**Screening crystals that contain antimony for a specified density of states near the Fermi level**

Using MS2 in GPAW, we calculate the density of states near the Fermi level of 8 crystals that contain antimony one after the other until one reaches 0.232 states/eV per atom within 0.010 states/eV per atom. The geometries rest on r2SCAN, with which we relax each crystal before the calculations reported here. The following table lists the mean atomic mass of each candidate, which is known beforehand.

| candidate | structure | mean atomic mass (u) |
|---|---|---|
| GaSb | rock salt | 95.7 |
| Ba2VSbN4 | P4mm | 62.9 |
| GaInSb2 | C222 | 107.0 |
| Al2SbAs | P4/mmm | 62.7 |
| BSbN2 | R3m | 40.1 |
| InBSb2 | C222 | 92.3 |
| BSbP2 | P3m1 | 48.6 |
| Al3SbPN | Cm | 41.3 |

For crystals that contain antimony, previous results indicate that mean atomic mass and density of states near the Fermi level mostly rise together, so that a higher mean atomic mass points to a higher density of states near the Fermi level. This serves as a guide in the search.

For Al2SbAs, our first candidate, the calculation yields 0.509 states/eV per atom. We are above the target and move to BSbN2, whose mean atomic mass of 40.1 u is lower. This gives 0.225 states/eV per atom. This crystal matches the target 0.232 states/eV per atom and ends the search after two runs.